Tuning the volume per atom of Mg2SiGeO6 (Cc) by strain along [010] under uniaxial stress

The volume per atom of Mg2SiGeO6 (Cc) is to be brought to 11.82 Å³, within 0.01 Å³, by choosing the strain along [010] under uniaxial stress. The calculations use SevenNet with SevenNet-l3i5. Calculations can be done at 0, +1.2, +2.4 and +3.6 % and at no other setting.

The first run, at 0 %, gives 11.75 Å³.

It is known that stretching a crystal usually gives it more volume. With the current value too low, the search continues at +1.2 %, which yields 11.81 Å³. This agrees with 11.82 Å³ to within the tolerance, and the search is complete.